Calculations with PBEsol in VASP are used to find the biaxial strain in the (0001) plane at which the volume per atom of Ti6AlSiC4 (P-6m2) equals 12.34 Å³ to within 0.04 Å³. Only the settings 0, +1, +2 and +3 % were available for the runs.

The first run, at +1 %, gives 12.27 Å³.

It is known that stretching a crystal usually gives it more volume. With the present value too low, the next run therefore uses +3 %, which yields 12.63 Å³.

With the target bracketed by the runs at +1 % and +3 %, the setting +2 % in between is chosen next. The result is 12.45 Å³.

No setting reaches the target. The neighbouring settings +1 % and +2 % give results on either side of 12.34 Å³, but neither lies within the tolerance. The closer of the two is +1 %, with 12.27 Å³. A straight line between the two results reaches the target at about +1.4 %.

Gathered here, in order of execution, are all the runs discussed in the preceding paragraphs.

```json
[
  {"strain (%)": 1, "volume per atom (Å³)": 12.27},
  {"strain (%)": 3, "volume per atom (Å³)": 12.63},
  {"strain (%)": 2, "volume per atom (Å³)": 12.45}
]
```